## Matching a target lattice parameter a in NbRu3 (Cu3Au type) through the share of Ru replaced by Co

Here the goal is a lattice parameter a of 3.8658 Å for NbRu3 (Cu3Au type), within 0.0020 Å, and the setting to vary is share of Ru replaced by Co. All runs use r2SCAN in VASP 6.6.1. Settings other than 0, 4.17, 8.33 and 16.67 % could not be run, so only those values are covered.

A first run at 0 % yields 3.8745 Å. With the first run at the end of the range already too high, the search could only move one way. Running 4.17 % gave 3.8651 Å. That matches 3.8658 Å within tolerance, so the search is done. Between the runs, an interpolation puts exactly 3.8658 Å at roughly 3.86 %.